Which biaxial strain in the (0001) plane brings the strain normal to the plane of SiGe6Sn3 (R3m) to 0.3 %, within 0.1 %? Calculations with LDA, done in SIESTA 5.4.2, settle this. Runs are possible only at -1, -0.5, +0.5 and +1 %.

Start at +0.5 %. The run gives -0.2 %. The value is too low. We know that a crystal that is stretched in a plane usually gets thinner across it. So we move to -0.5 %. The result is 0.2 %. The result is close enough to the target. No further run is needed.